The aim is to find the strain along [0001] under uniaxial stress giving MgGeN2 (R-3m) a minimum direct gap of 2.941 eV, accurate to 0.007 eV. Each run is a PBE calculation in FLEUR. For the structures, we used geometries relaxed with PBEsol. We can run calculations at -0.8, 0, +0.8 and +1.6 % and at no other settings.

At 0 %, the first value obtained is 2.895 eV.

That falls short of the target. To find out which way to go, we add a run at -0.8 %, and it gives 2.941 eV. That is close enough to the target of 2.941 eV, and the search stops after two runs.